For Nb3VN4 (R-3m), the pressure is sought at which a lattice parameter c of 30.5050 Å is obtained, with a tolerance of 0.0200 Å. All runs were carried out with PET-MAD-S 1.6 in UPET. Runs can be carried out at 0, 4, 8 and 16 GPa and at no other settings.

The search is started at 8 GPa, which yields 30.2467 Å. Because pressure usually shortens the lattice parameters, and the current value is too low, the search was moved to 0 GPa. There, 30.5059 Å was obtained. The target value, 30.5050 Å, is thus reached within the tolerance, and the search was stopped.